### Screening of crystals of space group Cmmm for a target maximum zone-centre phonon frequency without LO shift

This search looked for a crystal among 11 crystals of space group Cmmm with a maximum zone-centre phonon frequency without LO shift of 486.45 cm⁻¹, within 30.00 cm⁻¹. The maximum zone-centre phonon frequency without LO shift was computed one candidate at a time, with PBE in VASP. From earlier calculations, the mean nearest-neighbour distance of every candidate was already known. These values are listed below.

```
candidate  mean nearest-neighbour distance (Å)
NbGaO4                                   1.992
Li4BrCl3                                 2.597
GePbSe4                                  2.614
NbRe                                     2.760
TaAlO4                                   1.961
Na6BrCl5                                 2.838
Hf2AlGa                                  2.959
TiRe                                     2.654
Ta2O5                                    1.949
MgCdF4                                   2.061
TiV                                      2.698
```

The choice was guided by earlier results for crystals of space group Cmmm, in which a larger mean nearest-neighbour distance was mostly found together with a lower maximum zone-centre phonon frequency without LO shift.

The first calculation was for TiRe, and the result was 265.01 cm⁻¹. To bring the value up, a candidate with a smaller mean nearest-neighbour distance was needed. The choice was MgCdF4, at 2.061 Å, and its result was 469.64 cm⁻¹. This was the crystal that was being looked for, so the search ended.